### Selecting from crystals of three elements by formation energy

In this example we search 11 crystals of three elements for a formation energy of -2.72 eV/atom, allowing 0.10 eV/atom, and we calculate the formation energy of one candidate at a time with SevenNet-l3i5+D3(BJ) in SevenNet 0.13.0.

The mean atomic mass of each candidate is known beforehand and is listed below.

```
candidate  structure  mean atomic mass (u)
ScIn3O6           R3                    49
CuInS2         I-42d                    61
La3ScO6           R3                    56
Li9Bi2Sb        Immm                    50
Li2SnF6         P321                    27
Sr3SiO          Pnma                    61
HfTiO4          Cmmm                    48
Ga2InN3       Cmc2_1                    49
Bi4SeS5           Pm                   108
TiSiO4          Cmmm                    23
MgZn3F8         Immm                    31
```

Earlier results for crystals of three elements show that those with a higher mean atomic mass mostly have a higher formation energy, and this guides our choice among the candidates. The first candidate is Bi4SeS5, and the calculation gives a formation energy of -0.46 eV/atom. This is too high, so a crystal with a lower mean atomic mass is chosen next: CuInS2, with a mean atomic mass of 61 u. It gives -0.55 eV/atom. Since the result is too high, Li2SnF6 comes next. Its mean atomic mass of 27 u is lower. The calculation gives -2.81 eV/atom. With this result inside the tolerance, we have found the crystal we were looking for.